Debye temperature across crystals of space group Imm2 that contain nitrogen: finding a crystal with a set value

Problem: which of 10 crystals of space group Imm2 that contain nitrogen has a Debye temperature of 549 K, within 4 K? The Debye temperature is calculated for one candidate at a time with PET-OMat-S in UPET. For each candidate, the volume per atom from earlier calculations is listed here.

| candidate | volume per atom (Å³) |
|---|---|
| Ta3NbN4 | 10.79 |
| ZrWN2 | 11.22 |
| Ta5CrC3N3 | 11.49 |
| HfWN2 | 11.10 |
| TiTaN2 | 10.35 |
| Ta2W2CN3 | 10.74 |
| ZrHf2Ti2N5 | 11.02 |
| Al2GaIn2N5 | 12.84 |
| Al7As2P3N2 | 17.93 |
| In5AsP3N | 24.57 |

Here we rely on earlier results for crystals of space group Imm2 that contain nitrogen, in which a larger volume per atom mostly goes together with a lower Debye temperature.

To start, we take ZrHf2Ti2N5, which gives 580 K.

Too high, then. Next is Al2GaIn2N5, whose volume per atom of 12.84 Å³ is larger, and it yields 560 K.

To bring the result down, the search picks a crystal with a larger volume per atom: Al7As2P3N2 (17.93 Å³). It gives 521 K.

After three runs, the search stops. Given the results and the guiding rule, the wanted crystal should have a volume per atom between 12.84 Å³ and 17.93 Å³, yet no candidate still untried lies in that range. Of all the crystals computed, Al2GaIn2N5 came closest, with 560 K.